Which of 13 crystals that contain potassium has a longitudinal speed of sound of 3.11 km/s, to within 0.10 km/s? The longitudinal speed of sound is calculated for one candidate at a time, with PBEsol in VASP 6.6.1.

Earlier calculations give the volume per atom of each candidate, as listed in the table below.

```
candidate  structure  volume per atom (Å³)
K3TeF          Pm-3m                  28.5
K2BrF         P4/mmm                  28.9
KNi2Sb2P2       Immm                  22.1
K2MgZnF6       Fm-3m                  13.0
CsKBi2O6       Fm-3m                  15.6
K2HI          P4/mmm                  37.0
KAg3Br4        Pm-3m                  25.1
K2AgAuO4         P-1                  15.5
K2NbBiO6       Fm-3m                  13.5
KAgCl2        P4/mmm                  24.5
KTeCN           Pbcm                  24.9
KNaSb2O6          R3                  14.6
KNa3Br4        Pm-3m                  28.7
```

For crystals that contain potassium, previous calculations suggest that as the volume per atom rises, the longitudinal speed of sound tends to fall. We choose the next candidate on that basis. First, KNa3Br4 is calculated, giving a longitudinal speed of sound of 3.28 km/s. This is too high, so the next candidate should have a larger volume per atom: K2BrF, with 28.9 Å³. It gives 3.60 km/s. Contrary to the rule of thumb, K2BrF takes us further from the target. Clearly the volume per atom does not decide everything, but we carry on. To bring the value down, we pick a crystal with a larger volume per atom: K2HI, at 37.0 Å³. This gives 3.07 km/s. As this falls within the tolerance, the search ends with this crystal, after three runs in total.